Search over biaxial strain in the (001) plane for a chosen volume per atom of HfTiO4 (Pmmm)

Search over biaxial strain in the (001) plane for HfTiO4 (Pmmm): the volume per atom should come to 11.728 Å³ within 0.040 Å³. Calculations: PET-MAD-S 1.6, UPET. Calculations can be done at -2, -1, 0, +1 and +2 % only.

Starting at 0 %, the result is 11.534 Å³. So far the result is too low. Because stretching a crystal usually gives it more volume, the search moves to +1 %. The result there is 11.720 Å³. This is within the tolerance, so the search ends.